Search over shear strain between [001] and [110] for a target minimum direct gap of SrSe (rock salt)

At which shear strain between [001] and [110] does the minimum direct gap of SrSe (rock salt) reach 3.920 eV, within 0.010 eV? G0W0@PBEsol calculations in VASP answer this. Relaxation of the structures had been done earlier, with PBEsol. You can run the calculation at 0, +2.25, +4.5 and +6.75 %, but at no other setting.

The first run, at 0 %, gives 4.059 eV. The first run used an end setting of the range and its result was too high, so only settings on one side remain. The next is +4.5 %, which gives 3.950 eV.

A straight line through the last two results points to roughly +5.7 %. We take +6.75 %, the nearest setting available, and get 3.885 eV. Neither +4.5 % nor +6.75 %, two neighbouring settings, gives a result within the tolerance, although 3.920 eV lies between their results. +4.5 % comes closest with 3.950 eV. The interpolated setting is about +5.5 %.